# Minimum direct gap among crystals with the rock-salt structure

The task is to identify which of 14 crystals with the rock-salt structure has a minimum direct gap within 0.200 eV of 4.726 eV, calculating the minimum direct gap with PBE+SOC in Elk for one candidate at a time. Before the property calculations, each structure was relaxed with r2SCAN. The mean atomic mass of each candidate is already known and listed below.

| candidate | mean atomic mass (u) |
|---|---|
| RbCl | 60.5 |
| PbS | 119.6 |
| RbI | 106.2 |
| SrS | 59.8 |
| KBr | 59.5 |
| InCl | 75.1 |
| MgO | 20.2 |
| RbBr | 82.7 |
| CaO | 28.0 |
| BaS | 84.7 |
| LiCl | 21.2 |
| CaS | 36.1 |
| KF | 29.0 |
| NaCl | 29.2 |

Earlier results for crystals with the rock-salt structure show that those with a higher mean atomic mass mostly have a smaller minimum direct gap. This guides the choice of candidates.

For CaS, the first candidate, the minimum direct gap comes out at 3.142 eV. That is too low, so a crystal with a lower mean atomic mass comes next: MgO, with a mean atomic mass of 20.2 u. It gives 4.849 eV. This is the crystal the search was looking for.